We search for the biaxial strain in the (0001) plane that brings the band gap of GaIn3Se3S (P3m1) to 0.57 eV, allowing 0.02 eV, using PBE+D3(BJ) in VASP. The available runs cover -2.4, -1.6, -0.8 and 0 % and no other settings.

The first run, at 0 %, gives 0.41 eV. Run one was made at the edge of the available settings. Its value was too low, which leaves settings on one side only. Setting −0.8 % comes next and gives 0.56 eV. The result is close enough to 0.57 eV, and no further runs are needed.